### Finding the pressure that gives TiAl2PbO6 (P4/mmm) a target mean nearest-neighbour distance

I look for the pressure at which the mean nearest-neighbour distance of TiAl2PbO6 (P4/mmm) comes to 1.970 Å, within 0.001 Å, using SevenNet-l3i5 in SevenNet 0.13.0. The available settings are 0, 2.5, 5 and 10 GPa, and I have no runs between them.

My first run is at 10 GPa and yields 1.951 Å. So far the result is too low, and pressure usually brings the atoms closer together. I therefore tried 2.5 GPa next and got 1.970 Å. With this, the search is done. The result is within the tolerance, and it took two runs.